Identifying a crystal with a specified change in volume per atom among yttrium-doped crystals

This section reports on a search among 16 yttrium-doped crystals for one with a change in volume per atom of 0.9 %, with a tolerance of 0.2 %. Each candidate is calculated in turn with r2SCAN in VASP 6.6.1.

The table below records the distance to the site's neighbours of the candidates, taken from earlier calculations.

| candidate | crystal structure | defect | mean distance to neighbours (Å) |
|---|---|---|---|
| MgO | rock salt | Y-doped, cell of 54 atoms | 2.21 |
| LaNbO4 | C2/c | Y-doped, cell of 24 atoms | 2.40 |
| LaAu | Cmcm | Y-doped, cell of 24 atoms | 3.12 |
| SrSiO3 | cubic perovskite | Y-doped, cell of 40 atoms | 2.54 |
| Au | fcc | Y-doped, cell of 27 atoms | 2.95 |
| Zr3TiO8 | I-42m | Y-doped, cell of 24 atoms | 2.25 |
| RbLaS2 | R-3m | Y-doped, cell of 28 atoms | 2.80 |
| SrPt2 | cubic Laves | Y-doped, cell of 24 atoms | 3.23 |
| LiHg | CsCl type | Y-doped, cell of 32 atoms | 3.04 |
| Ta | bcc | Y-doped, cell of 32 atoms | 2.97 |
| ZrSi2 | Cmcm | Y-doped, cell of 30 atoms | 2.88 |
| Hf3N4 | I-43d | Y-doped, cell of 28 atoms | 2.41 |
| ScIr2 | cubic Laves | Y-doped, cell of 24 atoms | 3.13 |
| ScTaO4 | P2/c | Y-doped, cell of 24 atoms | 2.24 |
| Ta2O5 | Cmmm | Y-doped, cell of 28 atoms | 2.23 |
| InSb | zinc blende | Y-doped, cell of 32 atoms | 2.98 |

Earlier results for yttrium-doped crystals show that those with a larger distance to the site's neighbours mostly have a smaller change in volume per atom, and this guides the choice of candidates. The first candidate is Y-doped ScTaO4, whose change in volume per atom comes out as 2.3 %. Because the result is too high, a candidate with a larger distance to the site's neighbours followed, namely Y-doped SrSiO3 with 2.54 Å. The calculated value is 1.7 %. A linear estimate from the last two results suggests a distance to the site's neighbours of roughly 2.94 Å. The closest remaining candidate is Y-doped Au, with 2.95 Å, whose calculation yielded 1.9 %. The outcome for Y-doped Au departs from the rule of thumb, as it moved away from the target. This shows that distance to the site's neighbours alone does not decide the matter. The search goes on. As the value is too high, the search moved to a larger distance to the site's neighbours, taking Y-doped ScIr2 (3.13 Å). The outcome was 1.0 %. As this agrees with the target of 0.9 %, the crystal in question is the one sought, found after four runs.